This example shows how to search 12 crystals of space group Fm-3m for a longitudinal speed of sound of 5.106 km/s, to within 0.100 km/s, by calculating the longitudinal speed of sound of one candidate at a time with PET-OMat-S in UPET 0.3.1.

From earlier calculations we already know the mean nearest-neighbour distance of each candidate:

```
candidate	mean nearest-neighbour distance (Å)
LaAl2FeO6	2.030
Rb2TaCl6	2.695
MnZnF6	1.866
Ba2LuNbO6	2.239
TiMo3	2.732
Ir7W	2.746
Co7W	2.520
AlAg7	2.913
MnZn6O8	2.058
Sc6TlSnB2	2.529
CrW3	2.698
Rh7W	2.720
```

A helpful pattern from earlier results on crystals of space group Fm-3m is that a larger mean nearest-neighbour distance usually comes with a lower longitudinal speed of sound. We follow it when choosing.

1. Our first calculation is for Ba2LuNbO6, and it gives 6.017 km/s.
2. Since the value is too high, we look for a larger mean nearest-neighbour distance. Co7W has 2.520 Å, and its result is 5.458 km/s.
3. A linear estimate from the last two results suggests a mean nearest-neighbour distance of about 2.697 Å. Among those left, CrW3 is nearest at 2.698 Å. Its result is 5.130 km/s.

This is within the tolerance, so this crystal is the one we were looking for.